At which biaxial strain in the (10-10) plane does the in-plane stress of Ta4Ru2C3N3 (P-62m) reach -10.59 GPa, within 2.00 GPa? Calculations with PBEsol in VASP 6.6.1 answer this. The available settings are -3, -1.5, +1.5 and +3 %, and no others.

We begin at -3 % and get -23.24 GPa. The current value is too low. Physics tells us that more stretching needs more tensile stress. This points to +1.5 %, which gives 9.90 GPa.

Draw a straight line through the last two results. It meets the target near -1.3 %. So the next run is at -1.5 %, which gives -11.12 GPa. This meets the target -10.59 GPa. No further runs are needed.